This search seeks the share of Te replaced by Si at which the lattice parameter a of CdTe (zinc blende) equals 6.56 Å within 0.01 Å, computed with PET-OMat-S in UPET. Calculations are available only at 0, 6.25, 12.5 and 25 %.

At 0 %, the result is 6.63 Å. The opening run at an extreme setting came out too high, which leaves settings on one side only. At 6.25 %, the value is 6.60 Å.

A linear estimate from the last two runs points to about 14.6 %. We run the nearest setting, 12.5 %, and obtain 6.55 Å. The result lies within tolerance, so the search stops after three runs.